The task is to find which of 13 crystals of space group I4/mmm that contain chlorine has a formation energy of −1.503 eV/atom, within 0.030 eV/atom. The formation energy is calculated for one candidate at a time with PBEsol in GPAW 26.7.0.

The table below lists the mean atomic mass of each candidate, which is already known.

| candidate | mean atomic mass (u) |
|---|---|
| Rb2CdI2Cl2 | 87 |
| Rb3CrCl6 | 52 |
| Ba2CuI2Cl4 | 82 |
| LuYCl2F4 | 51 |
| Ca2CoCl2O2 | 35 |
| CsAuCl3 | 87 |
| Cs2BaSnBr2Cl4 | 82 |
| Cs2SnPbBr4Cl2 | 98 |
| K2CdCl2F2 | 43 |
| La2MnN2Cl2 | 62 |
| K2Na2HCl3 | 29 |
| Ca2FeCl2O2 | 34 |
| CsK3I2Cl2 | 72 |

Earlier results for crystals of space group I4/mmm that contain chlorine show that those with a higher mean atomic mass mostly have a higher formation energy. This guides which candidate to try next.

1. We start with Cs2BaSnBr2Cl4, which gives −1.830 eV/atom.
2. Since the value is too low, we pick Cs2SnPbBr4Cl2, whose mean atomic mass is higher at 98 u. The calculation gives −1.434 eV/atom.
3. Since the value is too high, we pick Rb2CdI2Cl2, whose mean atomic mass is lower at 87 u. The calculation gives −1.492 eV/atom.

Since this matches −1.503 eV/atom within the tolerance, the search ends with this crystal.